## On the pressure needed for a given change in volume per atom in Ag (fcc)

Calculations with PBEsol in GPAW are used to find at which pressure the change in volume per atom of Ag (fcc) comes to -4.48 %, within 0.20 %. Runs could be performed at 1.5, 3, 4.5 and 6 GPa and at no other settings.

Starting at 1.5 GPa, the value obtained is -1.21 %. With the first run placed at the extreme end of the range and its result too high, the search could only move in one direction. 3 GPa was therefore tried next, giving -2.34 %. By a linear estimate from the last two runs, the target lies at about 5.8 GPa. At 6 GPa, the nearest setting available, the value is -4.36 %. That result is within the tolerance, and no further runs were needed.